The question here is at which pressure the lattice parameter c of TaPtSe4 (P2/m) reaches 6.2740 Å, within 0.0020 Å, and we answer it with rev-vdW-DF2 calculations in VASP. Only the settings 0, 0.5, 1 and 2 GPa are available for runs, so the search is limited to these.

The search begins at 0 GPa, where the value is 6.2859 Å. Our current value is too high. Physics points the way here: pressure usually shortens the lattice parameters. Following that, we moved to 0.5 GPa and obtained 6.2739 Å.

With that, the result sits within the tolerance of the target, and the search closes after two runs. If we interpolate between the runs, the value would be exactly 6.2740 Å at roughly 0.496 GPa.